## Tuning the volume per atom of Co2Ni2PdPt3 (Pmm2) by biaxial strain in the (100) plane

This section reports on a search for the biaxial strain in the (100) plane at which Co2Ni2PdPt3 (Pmm2) attains a volume per atom of 12.67 Å³, with a tolerance of 0.02 Å³. All runs use EAM in LAMMPS 22 Jul 2025. Runs are possible at -3, -2, -1 and 0 % and at no other settings.

The initial run was made at 0 % and produced 12.80 Å³. It is established that stretching a crystal usually gives it more volume. Given that the value so far is too high, the next setting to examine is -2 %, and its result is 12.64 Å³. The target lies between the results at -2 % and 0 %, so the next run was made at -1 %, which lies between them. It gave 12.73 Å³. No setting was found. The settings -2 % and -1 % are neighbours, and their results enclose the target of 12.67 Å³, but each lies outside the tolerance. The result of -2 %, 12.64 Å³, is the closer one. By linear interpolation, the target corresponds to approximately -1.7 %.